Calculations with PBEsol in VASP 6.6.1 were used to establish at which pressure the Fermi velocity of Ti (P6/mmm) comes to 2.55 ×10⁵ m/s, with a tolerance of 0.03 ×10⁵ m/s. The runs are restricted to the settings 0, 3, 6 and 12 GPa.

Starting at 0 GPa gave 2.35 ×10⁵ m/s. The first run was made at the extreme end of the available settings, and its result was too low. Only settings on one side therefore remain, and 3 GPa was taken next. It gave 2.43 ×10⁵ m/s. From a straight line through the last two points, the target is expected at approximately 7.5 GPa, so the nearest available setting, 6 GPa, was used next, giving 2.50 ×10⁵ m/s. This moved towards the target without reaching it. Continuing in the same direction, 12 GPa gave 2.63 ×10⁵ m/s. No setting meets the target. The target of 2.55 ×10⁵ m/s lies between the results for the neighbouring settings 6 GPa and 12 GPa, but neither is within the tolerance. The closest result, 2.50 ×10⁵ m/s, was obtained with 6 GPa. Linear interpolation between the two results reaches the target at about 8.3 GPa.